We are given 11 point defects in crystals that contain oxygen and need one with a change in volume per atom of 3.85 %, to within 0.20 %. Candidates are calculated one by one using HISS in the unnamed code. From earlier calculations we already have the distance to the site's neighbours for every candidate:

```
candidate,crystal structure,defect,mean distance to neighbours (Å)
YTaO4,C2/c,12.5% Mo,1.8580
Ca2CuO3,Immm,"Li-doped, cell of 30 atoms",1.9660
Mg2GeO4,spinel,"Cd-doped, cell of 56 atoms",2.2119
Sr3V2O8,R-3m,"S-doped, cell of 52 atoms",2.1356
BaWO4,I4_1/a,"S-doped, cell of 24 atoms",2.1808
Y2O3,Ia-3,"P-doped, cell of 40 atoms",2.5694
LiNbO2,P6_3/mmc,"V-doped, cell of 32 atoms",2.0737
MgSiO3,Cmcm,"B-doped, cell of 60 atoms",1.9546
Ga2O3,C2/m,12.5% Ni,1.9574
Ba2Nb5O9,P4/mmm,"W-doped, cell of 32 atoms",2.0677
Nb4O5,P4_2/nmc,"W-doped, cell of 36 atoms",2.1108
```

Since earlier results for point defects in crystals that contain oxygen show that a larger distance to the site's neighbours mostly comes with a larger change in volume per atom, the distance to the site's neighbours serves as a guide.

Starting with S-doped BaWO4, the calculation gives a change in volume per atom of 4.96 %. Too high, then. Next is V-doped LiNbO2, whose distance to the site's neighbours of 2.0737 Å is smaller, and it yields −1.68 %. A straight line through the last two results puts the target at a distance to the site's neighbours of about 2.1629 Å. Of the remaining candidates, S-doped Sr3V2O8 (2.1356 Å) comes nearest and gives 2.93 %. After three runs, the search stops. Given the results and the guiding rule, the wanted crystal should have a distance to the site's neighbours between 2.1356 Å and 2.1808 Å, yet no candidate still untried lies in that range. Of all the crystals computed, S-doped Sr3V2O8 came closest, with 2.93 %.